# Identification of a crystal with a given effective hole mass among crystals of four elements

For 8 crystals of four elements, the effective hole mass is not yet known. The crystal that reaches 1.781 mₑ, within 0.040 mₑ, is located by calculating the candidates successively with r2SCAN in VASP 6.6.1. These calculations start from structures that had been relaxed with PBE.

Listed below is the minimum direct gap of each candidate, as found in earlier calculations.

| candidate | minimum direct gap (eV) |
|---|---|
| Si2GeSnO8 (Pmmm) | 2.50 |
| HfAg2WS6 (R3) | 0.65 |
| Mg2SiSnN4 (I-4) | 2.80 |
| CoCuSeO (R3m) | 1.17 |
| Y6TaNbO14 (C2/m) | 3.45 |
| BaSr2P2O8 (R-3m) | 6.26 |
| Ba2ScNbO6 (Amm2) | 2.16 |
| AlGaSbP (Pmm2) | 0.65 |

For crystals of four elements, previous results indicate that the effective hole mass is mostly larger where the minimum direct gap is larger. The choice of the next candidate is based on this trend.

Starting with HfAg2WS6, one obtains an effective hole mass of 0.794 mₑ. The value lies below the target. The search therefore turns to Mg2SiSnN4, whose minimum direct gap of 2.80 eV is larger, and obtains 1.095 mₑ. This is too low, so a crystal with a larger minimum direct gap is taken next: Y6TaNbO14, whose minimum direct gap is 3.45 eV. It gives 1.765 mₑ. This value agrees with the target of 1.781 mₑ within the tolerance, so this crystal is the one sought.